How to search crystals of space group Cmcm for a target minimum direct gap

Our goal is a crystal with a minimum direct gap of 5.4 eV, within 0.2 eV, chosen from 8 crystals of space group Cmcm. The calculations use PBEsol in Quantum ESPRESSO, and we run them for one candidate at a time.

To guide the search, we can use the mean atomic mass, which is known for all candidates. Here it is:

```
candidate  mean atomic mass (u)
Li2SO4                     15.7
VGaS4                      41.5
Ca3VN3                     30.5
KAuO2                      67.0
CsKCl2                     60.7
Li2TeO4                    29.4
Li2SeO4                    22.4
CdAl2O4                    32.9
```

When we choose among the candidates, a pattern from earlier results helps. In crystals of space group Cmcm, those with a higher mean atomic mass mostly have a smaller minimum direct gap. Our first choice is CdAl2O4, and the calculation gives 2.9 eV. Since the value is too low, a crystal with a lower mean atomic mass is chosen next. This is Li2SO4, with 15.7 u, and it gives 6.5 eV. If we draw a straight line through the last two results, it reaches the target at a mean atomic mass of roughly 21.0 u. The closest remaining candidate is Li2SeO4 (22.4 u), which gives 3.9 eV. Here the search stops without a result. If we follow the rule that guided it and look at the values gathered so far, the mean atomic mass we are after should be between 15.7 u and 22.4 u. No untried candidate sits inside those bounds. Of all the crystals we computed in three runs, Li2SO4 came closest, with a value of 6.5 eV.